We look for a crystal among 11 crystals of space group P4/nmm with a volume per atom of 18.4 Å³. A result within 0.6 Å³ counts. Each candidate is calculated on its own with MACE-MPA-0 in MACE 0.3.16. We already know the mean atomic mass for all candidates. The table shows these values.

| candidate | mean atomic mass (u) |
|---|---|
| CuGeO2 | 42 |
| ZrCu | 77 |
| RbCuAgBr4 | 82 |
| LiNdSO | 50 |
| SrPt2As2 | 126 |
| BaTiGe | 86 |
| SrCu2Sb2 | 92 |
| As2Te2O | 84 |
| BaClF | 64 |
| LaCuPS | 66 |
| ZrS | 62 |

Earlier results for crystals of space group P4/nmm show a trend. Those with a higher mean atomic mass mostly have a larger volume per atom. I used this to choose the next candidate.

First we calculate LaCuPS. It gives 19.5 Å³. That value is too high. We move to a lower mean atomic mass and take ZrS, whose mean atomic mass is 62 u. The result is 18.1 Å³. This is within the tolerance. So this crystal is the one, found after two runs.